Our aim is a change in volume per atom of −5.2 % for PbBi5 (P-62m), within 0.3 %, by choosing the pressure. We find the right setting through MACE-MPA-0 calculations done with MACE. The settings open to us are limited to 1.5, 3, 4.5 and 6 GPa, so only these can be considered.

The first run, at 6 GPa, gives −9.5 %. Since the first run sat at an extreme setting and gave too low a value, only one direction is left to search. The next run used 4.5 GPa. It gave −7.6 %. A straight line through the last two runs reaches the target at about 2.6 GPa. The nearest setting available is 3 GPa, which gives −5.4 %. The result is within the tolerance of the target value, so no further runs are needed. In total the search took three runs.